The question is which biaxial strain in the (001) plane brings the volume per atom of Ni (fcc) to 10.81 Å³ within 0.01 Å³. It is answered by runs with SevenNet-0 in SevenNet. Results can be obtained at -1.5, -0.75, 0, +0.75 and +1.5 % only.

The first run, at 0 %, gives 10.76 Å³.

So far the value is too low. It is known that stretching a crystal usually gives it more volume. This points to +1.5 % as the next setting. The result is 10.86 Å³.

The linear estimate from the last two runs is about +0.75 %. The next run uses the nearest available setting, +0.75 %, and gives 10.81 Å³.

This meets the target of 10.81 Å³. The search took three runs.